The question addressed here is at which biaxial strain in the plane normal to [001] the pressure of GaCuSe2 (chalcopyrite) reaches 0.36 GPa, within 0.10 GPa, and calculations with the unnamed code at the r2SCAN level are used to answer it. Only the settings -2.35, -0.62, +0.67, +1.06 and +2.13 % are accessible to the calculations, which restricts the comparison to these points.

The first run, at +2.13 %, gives -1.14 GPa.

The result so far was too low, and since stretching a crystal lowers the pressure in it, the next run used +0.67 %, which gave -0.38 GPa.

Linear estimation from the two most recent results places the target near -0.75 %. The closest setting on offer is -0.62 %, where the result is 0.36 GPa.

This value is within the tolerance of the target, so no further runs were needed, and the search was complete after three runs.